In this part we want to find the pressure at which the density of Ge (diamond) reaches 5.41 g/cm³, within 0.01 g/cm³. To answer this we ran calculations with MACE-MPA-0 in MACE 0.3.16. The runs were limited to 0, 1, 2 and 4 GPa, so no other settings were available to us.

The run at 2 GPa comes out at 5.29 g/cm³. Since pressure raises the density and our value was too low, it made sense to try 4 GPa next. That run gave 5.41 g/cm³. We stopped here, since this result is within the tolerance. In total the search took two runs.